## The volume per atom of crystals of three elements: finding a suitable crystal

Among 10 crystals of three elements, we seek one whose volume per atom is 9.1 Å³, to within 0.7 Å³. Each candidate is calculated in turn with PBE, using the unnamed plane-wave code. The table below gives the mean atomic mass of every candidate, which is known beforehand.

```
candidate	structure	mean atomic mass (u)
GeSn3O	Pm-3m	89.0
La2Hf2O	P-3m1	130.2
Sn2Pb3Se5	R-3m	125.4
Co3NiGe4	R3	65.8
Ti2SeS	P-6m2	51.7
Sn2PbS3	Cmcm	90.1
SiGe3O8	C2/m	31.2
Be3CdS2	P4/mmm	33.9
RuMoB4	F-43m	40.0
TaSiO4	P-43m	45.5
```

The choice is guided by a tendency seen in earlier results for crystals of three elements: a higher mean atomic mass mostly goes with a larger volume per atom.

For TaSiO4, the first candidate, the volume per atom is found to be 11.8 Å³. This is too high, so a crystal with a lower mean atomic mass is taken next: Be3CdS2, with a mean atomic mass of 33.9 u. It gives 17.8 Å³. For Be3CdS2, the value moved away from the target rather than toward it. The mean atomic mass is therefore not the only factor, and the search goes on. As the result is too high, we proceed to SiGe3O8, whose mean atomic mass of 31.2 u is lower. The calculation gives 9.3 Å³. The value is within the tolerance of the target, and this crystal is the one sought.